Using PBEsol in GPAW, the c-axis lattice thermal conductivity at 300 K of SiC (P6_3mc) is calculated at several values of the biaxial strain in the (10-10) plane until it comes to 318 W/(m K), within 5 W/(m K). Only the following settings can be run: -1, -0.5, 0, +0.5 and +1 %.

Starting at 0 %, the value comes out as 355 W/(m K). Too high. One run alone does not tell which way to move, so a second run follows at +1 %, giving 305 W/(m K).

With the target between the values at 0 % and +1 %, the next calculation is at +0.5 %. It gives 330 W/(m K). No available setting meets the tolerance. The target 318 W/(m K) falls between the results of the neighbouring settings +0.5 % and +1 %. Of these, +0.5 % comes closest, at 330 W/(m K). Drawing a straight line between the two results, the target would be reached at about +0.74 %.